Target band gap of MgZnSi2N4 (Pc) and the corresponding strain along [010] under uniaxial stress

Calculations with PBEsol in VASP were used to find the strain along [010] under uniaxial stress at which MgZnSi2N4 (Pc) attains a band gap of 3.53 eV, within 0.01 eV. Calculations can be performed only at the following settings: -1.2, 0, +1.2 and +2.4 %.

A first run was made at 0 % and gave 3.49 eV. As the value was too low and the direction of change was not yet known, a second run was made at +1.2 %. It gave 3.44 eV. A linear estimate from the last two runs places the target near −1.0 %. The run was made at −1.2 %, the closest setting available, and gave 3.53 eV. This result is within the tolerance, so the search was concluded.